Finding a crystal with a target longitudinal speed of sound among crystals of space group P-43m

Candidate by candidate, r2SCAN calculations in the unnamed code test 9 crystals of space group P-43m for a longitudinal speed of sound within 0.300 km/s of 2.592 km/s. Each candidate's mean nearest-neighbour distance comes from earlier calculations and appears in the table below.

| candidate | mean nearest-neighbour distance (Å) |
|---|---|
| V4Fe4Bi3Sb | 2.52 |
| ScAl3N4 | 1.93 |
| Ga4PN3 | 2.03 |
| Al4PN3 | 1.99 |
| CdHg3Te4 | 2.84 |
| GaIn3Sb4 | 2.74 |
| B4PN3 | 1.67 |
| In4PN3 | 2.24 |
| In4Sb3P | 2.70 |

Among crystals of space group P-43m, a larger mean nearest-neighbour distance mostly goes with a lower longitudinal speed of sound, according to earlier results. The search uses this to pick its next candidate.

The first candidate is Ga4PN3, and its longitudinal speed of sound comes out at 7.052 km/s.

To bring the value down, we try V4Fe4Bi3Sb, with a mean nearest-neighbour distance of 2.52 Å, which is larger. It returns 4.672 km/s.

That is too high, so we pick a crystal with a larger mean nearest-neighbour distance: GaIn3Sb4, with 2.74 Å. It gives 3.628 km/s.

Too high. We turn to CdHg3Te4, whose mean nearest-neighbour distance is larger at 2.84 Å, and obtain 2.759 km/s.

That matches the target of 2.592 km/s, and the search ends after four runs.